### Selecting from crystals that contain niobium by formation energy

Among 12 crystals that contain niobium, the search looks for a formation energy of -1.713 eV/atom, within 0.040 eV/atom. Each candidate receives its own calculation with PBE+D3(BJ) in GPAW. Each candidate comes with a known mean atomic mass, given below.

```
candidate           mean atomic mass (u)
NbWTeS3 (Pmm2)                        83
NbW2MoS8 (P-6m2)                      68
NbSeSBr2 (C2/m)                       73
KNbCl6 (I-4m2)                        43
NbFeW2S8 (P3m1)                       64
ScNbCl8 (P2)                          42
NbWSe4 (Cm)                           99
NbBi2SbF2 (P-6m2)                    112
Ti2NbWS8 (P-6m2)                      52
NbMoTe2Se2 (P-6m2)                   100
NbCl4 (C2/m)                          47
Ta2Nb2Se7S (Cm)                       94
```

Among crystals that contain niobium, a higher mean atomic mass mostly goes with a higher formation energy, according to earlier results. The search uses this to choose candidates.

The search starts with NbFeW2S8, whose formation energy comes out at -0.869 eV/atom. Too high. A candidate with a lower mean atomic mass follows, namely KNbCl6 at 43 u, and yields -1.593 eV/atom. The value is too high, so ScNbCl8, with a lower mean atomic mass of 42 u, comes next and gives -1.689 eV/atom. The crystal therefore fits the target, which ends the search.